Finding the pressure that gives HfTi6C7 (R-3m) the density I want

The aim is to locate the pressure for which the density of HfTi6C7 (R-3m) comes to 6.291 g/cm³ within 0.010 g/cm³, using PBE in VASP 6.6.1. The calculations can only be done at 0, 4, 8 and 12 GPa, not at values in between.

The first run, at 0 GPa, gives 6.191 g/cm³. The value so far is too low, and since pressure raises the density, the next setting to try is 8 GPa, which gives 6.384 g/cm³.

Drawing a straight line through the two most recent points puts the target near 4.1 GPa, so the next run is at 4 GPa, the closest setting available, and it yields 6.290 g/cm³. The result is within the tolerance, which ends the search after three runs.